### Screening crystals of space group F-43m for a chosen density

In this example we search 11 crystals of space group F-43m for a density of 5.788 g/cm³, allowing 0.200 g/cm³, and we calculate the density of one candidate at a time with PBEsol in CP2K. The table below lists the mean atomic mass of every candidate, which is known in advance.

```
candidate,mean atomic mass (u)
Ta4AlTe4Se4,121
HfSiO4,45
Li2MgCd,38
CaZrTiPbO6,48
CaMgRh4O8,43
LiCdAuSn,109
ZrSiO4,31
LiMgHgPd,85
TiSiO4,23
BaCaAlRuO6,40
BaSrZrTiO6,46
```

Since earlier results for crystals of space group F-43m mostly pair a higher mean atomic mass with a higher density, we can use the mean atomic mass to steer the search among these candidates.

The first candidate is Ta4AlTe4Se4, and the calculation gives a density of 8.048 g/cm³. This is too high, so a crystal with a lower mean atomic mass is chosen next: LiMgHgPd, with a mean atomic mass of 85 u. It gives 8.356 g/cm³. The rule of thumb fails for LiMgHgPd, whose result lies further from the target, and this reminds us that the mean atomic mass is not the only influence. We carry on with the search. As the last result is too high, we pick CaZrTiPbO6, whose mean atomic mass of 48 u is lower, and find 6.159 g/cm³. If we draw a straight line through the last two results, the target falls at a mean atomic mass of roughly 42 u. The closest remaining candidate is CaMgRh4O8, at 43 u, which yields 6.009 g/cm³. Since the result is too high, BaCaAlRuO6 comes next. Its mean atomic mass of 40 u is lower. The calculation gives 5.679 g/cm³. That falls within the tolerance, so the search ends here with this crystal after five runs.